# Searching crystals of space group P3m1 that contain selenium for a target bulk modulus

Which of 14 crystals of space group P3m1 that contain selenium has a bulk modulus of 41 GPa, within 1 GPa? Each candidate is calculated in turn. The calculations use SevenNet-l3i5 in SevenNet.

For each candidate, the volume per atom is known from previous calculations. The table collects these values.

```
candidate,volume per atom (Å³)
Cd4Hg2TeSe5,31.3
Hg3SeS2,28.3
Be2Hg2SeS3,21.1
Pb3TeSeS,30.7
Hg2SeS,29.0
Cd2SeS,28.1
La2HSeSF,19.8
Zn2SeS,22.0
Cd2HgSeS2,27.7
Mg2Cd2SeS3,25.5
Mn2HgTe2Se,31.1
MnCd2SeS2,26.1
MgCd5Se3S3,27.5
Zn4TeSe3,25.2
```

Earlier results for crystals of space group P3m1 that contain selenium show a trend. Those with a larger volume per atom mostly have a lower bulk modulus. This guides the choice. The rule applies only to crystals of space group P3m1 that contain selenium.

Cd2HgSeS2 is calculated first. Its bulk modulus is 50 GPa. This lies above the target. The search moves to a larger volume per atom. The candidate is Cd4Hg2TeSe5 (31.3 Å³), and it gives 41 GPa. The match is found. The search ends here, after two runs.